Worked example: choosing from crystals of three elements by volume per atom

Among 8 crystals of three elements, which one has a volume per atom equal to 12.5 Å³, to within 0.7 Å³? We answer this by calculating the volume per atom of candidates in turn, using MACE-MPA-0 in MACE. The mean atomic mass of each candidate is already known and is given in the table below.

| candidate | mean atomic mass (u) |
|---|---|
| Al4As3P (Pmm2) | 45.5 |
| MgAu4Sn (F-43m) | 155.1 |
| MnFe4Co3 (Cmm2) | 56.9 |
| ScHO (Fddd) | 20.7 |
| MgSnO2 (P3m1) | 43.8 |
| AlGa3Sb4 (R3m) | 90.4 |
| ZrPbSe3 (P4mm) | 107.1 |
| Si5Ge3Sn2 (Cm) | 59.6 |

We are guided by earlier results for crystals of three elements: within this group, a higher mean atomic mass mostly goes with a larger volume per atom. We begin with ScHO, and its volume per atom is found to be 11.2 Å³. To bring the value up, we move to Al4As3P, whose mean atomic mass of 45.5 u is higher. Its result is 22.7 Å³. Since the value is too high, we choose MgSnO2, with a lower mean atomic mass of 43.8 u, and obtain 17.9 Å³. After three runs, the position is as follows. The search rule and the values already obtained place the wanted mean atomic mass between 20.7 u and 43.8 u, yet no remaining candidate lies within those limits. The nearest we came was ScHO, with 11.2 Å³.